Target: a maximum zone-centre phonon frequency without LO shift of 248.5 cm⁻¹, within 10.0 cm⁻¹. Candidates: 10 crystals of three elements. Method: LDA in SIESTA, one calculation per candidate. The mean atomic mass of each candidate is already known and is listed below.

```
candidate     structure  mean atomic mass (u)
Al2CuRh         Heusler                  55.1
ZnGaAu     half-Heusler                 110.7
FeOs2Sn         Heusler                 138.8
MgHgS2             R-3m                  72.3
TiSnSe4            P2/m                  80.4
YInN2            P4/mmm                  57.9
GaAlAs2            P3m1                  61.6
BaZrN2             R-3m                  64.1
AgHgN             P-6m2                 107.5
NiAgIr2          P4/mmm                 137.8
```

Previous results for crystals of three elements point to a simple pattern. Where the mean atomic mass is higher, the maximum zone-centre phonon frequency without LO shift is mostly lower, and the search follows that.

We start with MgHgS2. Its maximum zone-centre phonon frequency without LO shift comes out at 390.0 cm⁻¹. That is too high, so a crystal with a higher mean atomic mass is next: AgHgN, whose mean atomic mass is 107.5 u. It gives 628.4 cm⁻¹. Against the rule of thumb, AgHgN took the result further from the target. Clearly mean atomic mass is not the whole story, and we continue. As the value lies above the target, FeOs2Sn is selected, having a higher mean atomic mass of 138.8 u. It gives 226.8 cm⁻¹. The last two results, taken on a straight line, suggest a mean atomic mass of roughly 137.1 u. Nearest to that among the rest is NiAgIr2 (137.8 u), giving 251.3 cm⁻¹. This crystal fits the target, and the search ends here.